Among 11 crystals of space group P3m1, the one with a minimum optical phonon frequency of 83.61 cm⁻¹, within 2.00 cm⁻¹, is sought. Candidates are calculated one after another with MACE-MPA-0, using MACE 0.3.16.

Earlier calculations give the following values of bulk modulus for the candidates.

| candidate | bulk modulus (GPa) |
|---|---|
| In4SbAsN2 | 58 |
| Co3Ni4Sn4 | 144 |
| CuAgSnBi | 52 |
| Hf3Ta3Al2C4 | 189 |
| CaCd2SbP | 42 |
| CdSiTeC | 51 |
| NbCrMo | 243 |
| Ta2V2CN3 | 262 |
| ZrHf2VN4 | 242 |
| CrWMo2N4 | 409 |
| YCuTeO | 61 |

In selecting candidates, use was made of the observation that crystals of space group P3m1 with a higher bulk modulus mostly have a higher minimum optical phonon frequency, according to earlier results. Co3Ni4Sn4 is calculated first and gives 43.02 cm⁻¹. Since the result is too low, NbCrMo is chosen next for its higher bulk modulus of 243 GPa. Its calculated value is 188.25 cm⁻¹. A linear estimate from the last two results places the target near a bulk modulus of 172 GPa. The closest remaining candidate is Hf3Ta3Al2C4 (189 GPa), which gives 39.64 cm⁻¹. From the last two results, a linear estimate gives a bulk modulus of roughly 205 GPa. The nearest remaining candidate, ZrHf2VN4, has 242 GPa and gives 84.82 cm⁻¹. Its value lies within the tolerance, and it is thus the crystal sought.